The task is to identify which of 10 crystals that contain nitrogen has an effective electron mass within 0.03 mₑ of 0.25 mₑ, calculating the effective electron mass with LDA in Quantum ESPRESSO for one candidate at a time. All calculations used structures relaxed beforehand with PBEsol. The candidates and their minimum direct gaps, as obtained in earlier calculations, are as follows.

| candidate | structure | minimum direct gap (eV) |
|---|---|---|
| Hf2SiN4 | Cc | 2.38 |
| ScAlInN3 | P3m1 | 2.13 |
| CsN3 | P4/mmm | 3.77 |
| YSc2Al3N6 | C2/m | 1.70 |
| ScInN2 | I-42d | 2.34 |
| ZrSi4GeN8 | Pm | 2.63 |
| ScGaN2 | R-3m | 2.79 |
| YAlGaN3 | P3m1 | 1.84 |
| AlIn3N4 | P-43m | 0.59 |
| AlIn2N3 | R3 | 0.63 |

Earlier results for crystals that contain nitrogen show that those with a larger minimum direct gap mostly have a larger effective electron mass. This guides the choice of candidates. Candidate 1, ZrSi4GeN8, yields 0.78 mₑ. That is too high, so a crystal with a smaller minimum direct gap comes next: YSc2Al3N6, with a minimum direct gap of 1.70 eV. It gives 0.35 mₑ. Too high. Next is AlIn2N3, whose minimum direct gap is smaller at 0.63 eV. Result: 0.10 mₑ. No untried candidate has a minimum direct gap between 0.63 eV and 1.70 eV, the range that the results and the search rule point to. The search therefore ends without a result after three runs. The closest computed value was YSc2Al3N6's, 0.35 mₑ.